We have 8 crystals that contain selenium and want one with a lattice thermal conductivity at 300 K of 0.8 W/(m K), give or take 0.2 W/(m K). The lattice thermal conductivity at 300 K is obtained from PET-OMAD-S calculations in UPET, for one candidate after another.

The following table collects the Debye temperature of the candidates, as found in earlier calculations.

| candidate | structure | elastic Debye temperature (K) |
|---|---|---|
| Zn4Se3S | P-43m | 286 |
| ZnCdSe2 | P3m1 | 215 |
| Zn6Te3Se2S | P3m1 | 247 |
| Cd2HgSe3 | P3m1 | 163 |
| TaCu3Se4 | P-43m | 214 |
| CdAg2GeSe4 | I-42m | 180 |
| CsScSe2 | R-3m | 246 |
| NaInSe2 | R-3m | 243 |

We choose with a rule drawn from earlier results for crystals that contain selenium: a higher Debye temperature mostly means a higher lattice thermal conductivity at 300 K.

For the first candidate, TaCu3Se4, the calculation gives 4.3 W/(m K). That is too high, so next we take a crystal with a lower Debye temperature: CdAg2GeSe4, whose Debye temperature is 180 K. It gives 0.7 W/(m K). This is the crystal we were looking for, and the search ends here.